# Finding the biaxial strain in the (0001) plane that gives SiGe (R-3m) a target minimum direct gap

The question is at which biaxial strain in the (0001) plane the minimum direct gap of SiGe (R-3m) reaches 0.201 eV, within 0.020 eV. I approached it with PBEsol calculations in Quantum ESPRESSO. It should be said that the calculations are restricted to -0.75, 0, +0.75 and +1.5 %.

At 0 %, the calculation gives 0.457 eV.

Too high, but with only one run the direction is unknown. A run at +0.75 % gave 0.372 eV.

Going further in the same direction, at +1.5 %, the result was 0.213 eV.

With the result inside the tolerance, the search stops at this point.